For ZnO (wurtzite), we are looking for the biaxial strain in the (10-10) plane that gives a volume per atom of 11.86 Å³ within 0.02 Å³. Each run is a PBEsol calculation in VASP. We can carry out the calculations at -2.4, -1.2, 0, +1.2 and +2.4 %, and at no other settings.

We started at −1.2 % and got 11.74 Å³. So far the result is too low. Since stretching a crystal usually gives it more volume, we moved to +1.2 % next, and that gave 11.98 Å³. Drawing a straight line through the last two results puts the target near 0.0 %. We ran the closest available setting, 0 %, and got 11.86 Å³. This is close enough to the target of 11.86 Å³, and we stop after three runs.